For HfS2 (CdI2 type), I searched for the number of layers that gives an ionisation energy of 6.889 eV within 0.006 eV, using calculations with HSE06 in VASP. The atomic positions and cell shapes come from a relaxation that I had done before with PBE+D3(BJ). Only 1, 2, 3 and 5 layers could be used as settings in my runs.

At 3 layers, where I began, the value came out as 6.878 eV. The value was below the target, but with only one run I did not know in which direction to change the setting. I therefore tried 2 layers next and got 6.892 eV. Since this lies within the tolerance, I took it as the final result and stopped.